# Finding the biaxial strain in the (110) plane that gives GaN (rock salt) the wanted volume per atom

The target was a volume per atom of 9.50 Å³ for GaN (rock salt), with a tolerance of 0.02 Å³, and the setting to find was the biaxial strain in the (110) plane. All runs used LDA in CP2K 2026.2. The calculations could only be run at -1.5, -0.75, 0, +0.75 and +1.5 %.

My first run was at 0 %. It gave 9.28 Å³. With the result too low, I used the fact that stretching a crystal usually gives it more volume to pick the side of the next step. +0.75 % gave 9.39 Å³.

The last two runs, joined by a straight line, pointed to about +1.50 %. The closest setting I could use was +1.5 %, and it gave 9.50 Å³. The result was within the tolerance, which ended the search after three runs.